### Finding the biaxial strain in the (0001) plane that gives Ga5As2P3 (R3m) a chosen mean nearest-neighbour distance

The aim here is to find the biaxial strain in the (0001) plane that gives Ga5As2P3 (R3m) a mean nearest-neighbour distance of 2.3564 Å, within 0.0010 Å. All runs use PET-MAD-S 1.6+D3(BJ), in UPET. Values can be obtained at -1.2, 0, +1.2 and +2.4 %, but not in between.

At 0 %, the first run gives 2.3654 Å. The next run uses -1.2 % and gives 2.3563 Å. This choice follows from the last result, which was too high, and from the fact that stretching a crystal usually moves its atoms apart.

That is within the tolerance, so no further run is needed. Interpolating between the runs gives about -1.19 % for exactly 2.3564 Å.